Searching crystals that contain sulfur for a target minimum direct gap

The question is which of 10 crystals that contain sulfur comes within 0.090 eV of a minimum direct gap of 1.870 eV. Calculations with PBE0@PBE in GPAW check one candidate at a time. The geometries are those relaxed beforehand with PBEsol. For every candidate, the mean atomic mass is known in advance:

| candidate | mean atomic mass (u) |
|---|---|
| Au2GeS3 (Cc) | 94 |
| GeCS4 (I-4) | 35 |
| Y8Te3SO8 (P4/mmm) | 63 |
| Cd4Se3S (Cm) | 90 |
| KYHf2S6 (Amm2) | 68 |
| MgS (wurtzite) | 28 |
| Cd5HgTe5S (Cm) | 119 |
| BaSn2PbS4 (C2/m) | 89 |
| Zn2SeS (P-4m2) | 60 |
| HfSn3S8 (R-3m) | 66 |

The choice follows a trend seen in earlier results for crystals that contain sulfur. Those with a higher mean atomic mass mostly have a smaller minimum direct gap.

The candidate Zn2SeS goes first and gives 3.462 eV. Since the value is too high, we choose Au2GeS3, whose mean atomic mass is higher at 94 u. Its result is 1.368 eV. The last two results, joined by a straight line, call for a mean atomic mass near 86 u. Among the candidates left, BaSn2PbS4 at 89 u comes nearest and gives 1.848 eV. That is within the tolerance, so this crystal is the one sought. The search stops here.